## Searching crystals that contain nickel for a target transverse speed of sound

Among 11 crystals that contain nickel, we seek one with a transverse speed of sound of 2.83 km/s within 0.05 km/s. The calculations use MACE-MPA-0 as implemented in MACE, one candidate at a time. Previous calculations provide the volume per atom for all candidates. The table below collects them.

| candidate | volume per atom (Å³) |
|---|---|
| FeNi4Pd2Pt (P4mm) | 12.9 |
| FeNi2Pt2 (R-3m) | 13.4 |
| MnFeNi2 (C2/m) | 11.4 |
| Co3Ni3Pt2 (C2/m) | 12.4 |
| V6NiCu (Pm-3) | 12.8 |
| NiAg2Hg (C2/m) | 17.1 |
| Co2NiRuSi8 (R3m) | 13.6 |
| Ni3RuSi8 (R-3m) | 13.9 |
| Ti4CoNi3Si4 (Pm) | 13.2 |
| NiIrRu2 (P3m1) | 13.4 |
| NiPtSi (P-62m) | 13.3 |

Previous results on crystals that contain nickel indicate that the transverse speed of sound is mostly lower where the volume per atom is larger. The search relies on this trend.

1. We start with Ti4CoNi3Si4, which gives 3.87 km/s.
2. The value lies above the target, so we move to a larger volume per atom. Ni3RuSi8 has 13.9 Å³ and gives 2.67 km/s.
3. A straight line through the last two results puts the target at a volume per atom of about 13.8 Å³. Among the remaining candidates, Co2NiRuSi8 comes nearest, at 13.6 Å³. It gives 2.82 km/s.

The target, 2.83 km/s, is thus met by this crystal. In total the search took three runs.